From 12 crystals of space group Imm2, find one with a minimum direct gap of 0.9 eV, to within 0.1 eV. Candidates are calculated singly with LDA in CP2K.

For each candidate, earlier calculations provide the mean nearest-neighbour distance:

| candidate | mean nearest-neighbour distance (Å) |
|---|---|
| Zn2CdSe3 | 2.4495 |
| Al3AsP2 | 2.3633 |
| AlGa2SbAs2 | 2.4806 |
| B5SbAs2P2 | 2.0257 |
| GaInBP3 | 2.2181 |
| ScAlInN3 | 2.1068 |
| AlGa2In2As5 | 2.4808 |
| In3AsP2 | 2.5422 |
| Al2GaIn2Sb5 | 2.6645 |
| Ga3AsP2 | 2.3523 |
| Sc2AlIn2N5 | 2.1668 |
| Ge2N2O | 1.7648 |

To choose the next candidate, use the trend seen earlier for crystals of space group Imm2: those with a larger mean nearest-neighbour distance mostly have a smaller minimum direct gap. For In3AsP2, the first candidate, the calculation gives 0.2 eV. That is too low, so a crystal with a smaller mean nearest-neighbour distance comes next: Al3AsP2, with a mean nearest-neighbour distance of 2.3633 Å. It gives 1.5 eV. Next comes Zn2CdSe3, whose mean nearest-neighbour distance of 2.4495 Å is nearest to 2.4459 Å, where a straight line through the last two results reaches the target. It gives 0.8 eV. Here the crystal meets the target of 0.9 eV, and no further candidates need checking.